### Searching among crystals that contain cadmium for a target volume per atom

Calculations with r2SCAN in VASP are used, one candidate at a time, to find which of 10 crystals that contain cadmium has a volume per atom of 16.29 Å³ to within 0.80 Å³.

Each candidate's mean atomic mass is known in advance, as the following table shows.

```
candidate            mean atomic mass (u)
SrCd (CsCl type)                      100
Cd3C2 (P-3m1)                          72
Cd3C (Cu3Au type)                      87
TiCd (P4/nmm)                          80
CdRu2 (cubic Laves)                   105
CdI2 (CdI2 type)                      122
CdTe (zinc blende)                    120
Cd3Pd (Cu3Au type)                    111
CdGeAs2 (P-4m2)                        84
TaAl3Cd (Pm-3m)                        75
```

The choice of the next candidate draws on earlier results for crystals that contain cadmium: there, a higher mean atomic mass mostly accompanies a larger volume per atom.

With Cd3Pd as the first candidate, the result is 18.67 Å³. Since the value is too high, a crystal with a lower mean atomic mass is chosen next. This is SrCd, with 100 u, and it gives 33.29 Å³. With SrCd, the result departs from the target rather than approaching it, so mean atomic mass does not account for everything. The search proceeds. With the value too high, Cd3C2 follows, having a lower mean atomic mass of 72 u. It gives 15.87 Å³. The tolerance is satisfied, which identifies this crystal as the one the search was looking for.